The task is to find the share of As replaced by P at which Al4SbAs3 (Pmm2) has a lattice parameter c of 5.80 Å, within 0.01 Å. I use PBE calculations in VASP 6.6.1 for it. I can run the calculations at 0, 33.3, 66.7 and 100 % and at no other settings.

My first run is at 33.3 %. It gives 5.78 Å. That falls short of the target, but one run alone does not show which way to go. At 0 % I get 5.84 Å. Although 5.80 Å falls between the results for the neighbouring settings 0 % and 33.3 %, neither of them comes within the tolerance, so the search ends without a match. Of the two, 33.3 % comes closest with 5.78 Å, and interpolating linearly between them puts the target near 22 %.